Search over pressure for a target density in La (P6_3/mmc)

Sought here is the pressure at which La (P6_3/mmc) attains a density of 7.108 g/cm³, within 0.020 g/cm³, as calculated with PBEsol in VASP 6.6.1. For this search, the permitted settings are 0, 0.5, 1 and 1.5 GPa and no others.

Starting at 0 GPa, the calculation yields 6.760 g/cm³. Because pressure raises the density, a value that is too low calls for a move toward 1 GPa. The run there gives 6.997 g/cm³. A straight line through the last two runs reaches the target at about 1.47 GPa. The nearest available setting is 1.5 GPa, which gives 7.112 g/cm³. With this, the search is complete after three runs.